Among 13 crystals of space group Fm-3m, a crystal with a density of states near the Fermi level of 0.397 states/eV per atom ± 0.020 states/eV per atom is sought. Candidates are calculated one after another using VASP 6.6.1 at the PBEsol level. The following values of mean nearest-neighbour distance were taken from earlier calculations on the candidates.

\begin{tabular}{lr}
\hline
candidate & mean nearest-neighbour distance (Å) \\
\hline
Ni7Cu & 2.4562 \\
Al2SnPbO6 & 2.0227 \\
Sr2TiNbO6 & 2.1351 \\
Sr2FeSeO6 & 2.0976 \\
ScPb2AsS6 & 2.5610 \\
ScInAu2F6 & 2.2340 \\
Ca2ReWO6 & 2.1134 \\
TiTaSn2O6 & 2.1437 \\
RbW2O6 & 2.0330 \\
ScPb2BiS6 & 2.6691 \\
Sr2ReWO6 & 2.1312 \\
Li3Zn & 2.7413 \\
Ba2ReWO6 & 2.1556 \\
\hline
\end{tabular}

Among crystals of space group Fm-3m, a larger mean nearest-neighbour distance has mostly been found together with a higher density of states near the Fermi level in earlier results, and the search is guided accordingly. The search begins with RbW2O6, giving 0.146 states/eV per atom. To bring the value up, the next pick had a larger mean nearest-neighbour distance. It was ScInAu2F6, whose mean nearest-neighbour distance was 2.2340 Å, and the result was 0.349 states/eV per atom. Being below the target, the result points to a larger mean nearest-neighbour distance. For Ni7Cu (mean nearest-neighbour distance 2.4562 Å), the calculation gave 1.389 states/eV per atom. After three runs, the search was concluded. According to the guiding rule and the values computed so far, a suitable crystal would be expected to have a mean nearest-neighbour distance in the range from 2.2340 Å to 2.4562 Å. None of the remaining candidates lies in this range. Of the crystals examined, ScInAu2F6 came closest, with 0.349 states/eV per atom.